# Matching a wanted minimum optical phonon frequency within a set of crystals that contain selenium

Which of 14 crystals that contain selenium has a minimum optical phonon frequency of 40 cm⁻¹, within 3 cm⁻¹? We calculate the minimum optical phonon frequency for one candidate at a time, with PBEsol in the unnamed plane-wave code. For each candidate we already know the mean atomic mass:

| candidate | structure | mean atomic mass (u) |
|---|---|---|
| InPbAsSe | R3m | 119.0 |
| Mg2SeS | R3m | 39.9 |
| Ce2ZrSe6 | P-3m1 | 93.9 |
| MgCd2HgSe4 | I-42m | 95.7 |
| ZnSnSe2 | R-3m | 85.5 |
| Pb2SeS | P3m1 | 131.4 |
| Cd8Se3S5 | P3m1 | 81.0 |
| Li2ZnSiSe2S2 | C2 | 41.2 |
| Be3CdSeS3 | R3m | 39.3 |
| Zn2Cd2SeS3 | R3m | 66.3 |
| Be4Se3O | P-43m | 36.1 |
| MgZn5Se6 | Pmm2 | 68.8 |
| Cd6Te3Se2S | P3m1 | 103.9 |
| ZnAlPSe | R3m | 50.6 |

Earlier results for crystals that contain selenium show a pattern. Those with a higher mean atomic mass mostly have a lower minimum optical phonon frequency. We use this to choose the next candidate.

We begin with ZnAlPSe and obtain 76 cm⁻¹. This is too high. So we pick a crystal with a higher mean atomic mass: ZnSnSe2, with 85.5 u. It gives 22 cm⁻¹. A linear estimate through the two most recent results gives a mean atomic mass of about 73.9 u. Of the candidates still available, MgZn5Se6 lies nearest at 68.8 u, and its result is 42 cm⁻¹. It is within the tolerance, so the search ends with this crystal.